SrSi2 (I4_1/amd): finding the biaxial strain in the (110) plane that gives a chosen strain normal to the plane

At what biaxial strain in the (110) plane does the strain normal to the plane of SrSi2 (I4_1/amd) reach 1.9 %, within 0.2 %? Calculations with PBE in VASP answer this question. Calculations can be run only at the settings -3, -1.5, +1.5 and +3 %.

We begin at +3 %. The result is -1.3 %. The value so far is too low. It is known that a crystal that is stretched in a plane usually gets thinner across it. The next setting is therefore +1.5 %, on the side this points to. It gives -0.7 %.

A further step in the same direction is needed. The run at -1.5 % gives 0.8 %. The last two runs define a straight line. It meets the target at roughly -3.7 %, so the next run is at -3 %. The value is 1.8 %. This value is close enough to the target of 1.9 %. No further run is needed.